We look for the biaxial strain in its plane that gives CdCl2 (single layer) a band gap of 3.898 eV, to within 0.005 eV, using PBE in CP2K. We can run the calculations only at -0.8, 0, +0.8 and +1.6 %.

At 0 % the calculation returns 3.923 eV. Above target, direction unknown. Second run at −0.8 %: 3.945 eV. From the last two runs a straight line gives roughly +0.91 %. We take +0.8 % as the nearest setting. Result: 3.896 eV. The result falls within the tolerance, and the search ends.